At which strain along [0001] under uniaxial stress does the minimum direct gap of Zn3AlInO6 (R3m) reach 1.28 eV, within 0.01 eV? Calculations with PBEsol in the unnamed plane-wave code answer this. Each run must use one of the following settings: -1, 0, +1 and +2 %.

The first run, at 0 %, gives 1.31 eV. The value is too high. With only one run the direction is unknown, so the next run probes +1 % and gives 1.28 eV. That is close enough to 1.28 eV, and no further runs are made.